For ZnSe (zinc blende), we vary the biaxial strain in the (001) plane until the minimum direct gap matches 1.105 eV within 0.004 eV. All runs use PBE in Quantum ESPRESSO 7.5. The available settings are limited to -1, -0.5, 0, +0.5 and +1 %.

The first run, at 0 %, gives 1.150 eV.
This is too high, and a single run does not show which way to go, so we add a run at -1 %. It gives 1.156 eV.
Reversing direction, we calculate at +1 % and find 1.067 eV.
The runs at 0 % and +1 % fall on either side of the target. We choose +0.5 %, between them, and find 1.108 eV.
This value is within the tolerance, which ends the search.